## Si9Ge5 (C2): locating a target volume per atom as a function of biaxial strain in the (001) plane

The biaxial strain in the (001) plane at which the volume per atom of Si9Ge5 (C2) reaches 21.24 Å³, within 0.04 Å³, is determined from r2SCAN calculations performed with VASP. The search was confined to the discrete settings -0.8, 0, +0.8 and +1.6 %.

At 0 %, a value of 21.02 Å³ is obtained. +0.8 % was tried next, because the value so far was too low and stretching a crystal usually gives it more volume. It gave 21.26 Å³. The tolerance is therefore satisfied, and the search was completed after two runs. The setting corresponding to exactly 21.24 Å³ is estimated by interpolation at roughly +0.733 %.